For Fe2SbPSe6 (single layer), we look for the biaxial strain in its plane at which the density of states near the Fermi level comes to 0.844 states/eV per atom, allowing 0.006 states/eV per atom either way. We use PBEsol in the unnamed code for each calculation. For this question, the runs are limited to 0, +1.5, +3 and +6 %. Other settings cannot be computed here.

At 0 %, the first calculation gives 0.859 states/eV per atom. Here is what we know so far: the first run used the end of the range, and its value is too high. The remaining settings all lie on one side of it. Trying +1.5 % next, we get 0.831 states/eV per atom. No setting hits the target of 0.844 states/eV per atom. It falls between the results for 0 % and +1.5 %, which sit next to each other, yet both miss by more than the tolerance. The nearest result comes from +1.5 %: 0.831 states/eV per atom. Drawing a straight line between the two gives an estimate of about +0.8 %.